**Volume per atom of SrH2 (Pnma) as a function of biaxial strain in the (001) plane**

Aim: to find the biaxial strain in the (001) plane at which the volume per atom of SrH2 (Pnma) reaches 13.546 Å³, within 0.040 Å³. Method: WC calculations in SIESTA. Only the settings -3.6, -2.4, -1.2 and 0 % are available for the calculations.

Starting at 0 %, the calculation yields 14.269 Å³.

The current result is too high. It is known that stretching a crystal usually gives it more volume, so the search moves to -2.4 %, where the value is 13.799 Å³.

Drawing a straight line through the two latest results puts the target near -3.7 %, so the next run is at -3.6 %. It gives 13.567 Å³.

The value is within the tolerance, which ends the search after three runs.

The table below records every run in the sequence in which it was made.

```
strain (%)	volume per atom (Å³)
0	14.269
-2.4	13.799
-3.6	13.567
```